Among 11 crystals of space group P2, one with a minimum optical phonon frequency of 63.57 cm⁻¹, within 3.00 cm⁻¹, is to be found. Candidates are calculated one at a time with PET-OMAD-S in UPET. Known bulk modulus of the candidates, from previous calculations:

| candidate | bulk modulus (GPa) |
|---|---|
| CaZnW2O8 | 114 |
| MgZnW2O8 | 147 |
| Ti3WSi5Ge3 | 148 |
| TiNbMoSi6 | 164 |
| Hf3WSi5Ge3 | 145 |
| TaAl2SbO8 | 207 |
| ZrTaWSi6 | 169 |
| Zr3WSi5Ge3 | 137 |
| TiVWSi6 | 175 |
| ZrTaVSi6 | 156 |
| TaAl2PO8 | 236 |

Earlier results for crystals of space group P2 show that those with a higher bulk modulus mostly have a higher minimum optical phonon frequency. This was used to guide the choice. A first calculation, for ZrTaWSi6, gives 119.80 cm⁻¹. The result is too high, so a crystal with a lower bulk modulus is taken next: CaZnW2O8, with 114 GPa. It gives 64.64 cm⁻¹. With this, a crystal matching the target of 63.57 cm⁻¹ is identified. The search ends here.